For SiAsCl (Ima2), we look for the pressure giving a lattice parameter c of 5.57 Å, accepting results within 0.01 Å. The calculations use PBE+D3(BJ) in CP2K 2026.2. The workflow supports runs at the following settings only: 0, 0.5, 1 and 1.5 GPa.

The first run, at 0 GPa, gives 5.84 Å. At this point the result is too high. It is known that pressure usually shortens the lattice parameters, so the search moves to 1 GPa, obtaining 5.66 Å. The last two runs, joined by a straight line, point to about 1.50 GPa. Running at the nearest available setting, 1.5 GPa, gives 5.57 Å. This meets the target of 5.57 Å within the tolerance, which concludes the search.